**Finding the biaxial strain in the (010) plane at which Co3Si2Ge (Cmmm) attains a target net spin moment per atom**

The question here is at which biaxial strain in the (010) plane the net spin moment per atom of Co3Si2Ge (Cmmm) reaches 0.230 μB, within 0.005 μB. I answered it with PBEsol calculations in GPAW. Only a fixed set of settings could be run, namely -2, -1, 0, +1 and +2 %.

The first run, at -2 %, gave 0.177 μB. Since the first result, taken at the outermost setting, was too low, only one direction was left to explore. The next run used 0 % and returned 0.262 μB. A linear estimate from the last two results puts the target near -0.8 %. I used the closest available setting, -1 %, which gave 0.228 μB. Since this value lies within the tolerance, no further runs were needed, and the search took three runs in total.